We search among 11 films that contain indium for one with a band gap of 0.285 eV within 0.030 eV, computing one candidate at a time with PBE in VASP. The following table gives the mean nearest-neighbour distance of the candidates, as obtained in earlier calculations.

| candidate | crystal structure | film | mean nearest-neighbour distance (Å) |
|---|---|---|---|
| InAlN2(110) | I-42d | 8.4 Å | 1.9290 |
| InAs(001) | rock salt | 11.5 Å | 2.8100 |
| Al4InAs2P3(11-20) | R3m | 6.0 Å | 2.3955 |
| InNiAuSn(11-20) | P3m1 | 4.2 Å | 2.5855 |
| NaIn2(10-11) | P6/mmm | 8.3 Å | 3.1374 |
| InCuSeS(11-20) | P3m1 | 8.0 Å | 2.3917 |
| In2SbP(11-20) | – | 8 Å, P at the surface | 2.7539 |
| InSb(10-10) | wurtzite | 16.2 Å | 2.8495 |
| In3Sn2(110) | C2/m | 4.6 Å | 3.0969 |
| ScInN2(010) | Pmmn | 9.2 Å | 2.2534 |
| Sc3InN4(010) | P2_1/m | 8.1 Å | 2.1397 |

Among films that contain indium, a larger mean nearest-neighbour distance has mostly gone together with a smaller band gap in earlier results, and the search makes use of this.

Candidate one is ScInN2(010), which yields 1.258 eV. The result lies above the target. We move to a larger mean nearest-neighbour distance and choose NaIn2(10-11) (3.1374 Å), which yields 0.000 eV. Drawing a straight line through the last two results, we expect the target at a mean nearest-neighbour distance of about 2.9371 Å. The nearest candidate left is InSb(10-10) (2.8495 Å), which yields 0.286 eV. This crystal matches the target of 0.285 eV, and the search stops after three runs.